The task is to find the pressure that brings the density of BeTe (NiAs type) to 7.33 g/cm³, within 0.06 g/cm³, with PET-OMAD-S calculations in UPET 0.3.1. No settings other than 0, 5, 10 and 20 GPa were accessible to the calculations.

The search starts at 0 GPa, which gives 6.06 g/cm³.

Since pressure raises the density and the present value is too low, 5 GPa is the natural next setting. It yields 6.46 g/cm³.

A linear estimate from the last two runs puts the target near 15.9 GPa. The closest setting available is 20 GPa, which gives 7.33 g/cm³.

The search thus ends after three runs, the target of 7.33 g/cm³ being met within the tolerance.